# Finding the biaxial strain in the (111) plane that gives TiRu (CsCl type) the wanted mean nearest-neighbour distance

The question here is at which biaxial strain in the (111) plane the mean nearest-neighbour distance of TiRu (CsCl type) reaches 2.61 Å, within 0.01 Å. I answer it with calculations using PBE in VASP. The calculations can be set up at 0, +1.2, +2.4 and +3.6 %, and at no other settings.

Starting at +1.2 %, the calculation gives 2.64 Å.
The result lies above the target, and the direction is not yet known. A run at 0 % gives 2.67 Å.
From the last two runs, a linear estimate gives +2.4 %. The closest setting available is +2.4 %, and it gives 2.61 Å.
The target of 2.61 Å is now met within the tolerance, so the search ends after three runs.